## Adjusting the strain along [010] under uniaxial stress to reach a wanted minimum direct gap in KSn3P3 (Pnma)

Our target is a minimum direct gap of 1.32 eV for KSn3P3 (Pnma), with a tolerance of 0.01 eV. The quantity to vary is the strain along [010] under uniaxial stress. Calculations are done with PBE in VASP. Only the settings -3.6, -2.4, -1.2 and 0 % are available for the calculations.

The first run is at 0 %. It gives 1.13 eV. A first result below the target at the outermost setting leaves only one direction open. The search therefore turns to −1.2 % and finds 1.24 eV. A straight line through the last two runs reaches the target at about −2.1 %. The nearest available setting is −2.4 %. It gives 1.32 eV. This is within the tolerance. The search ends here.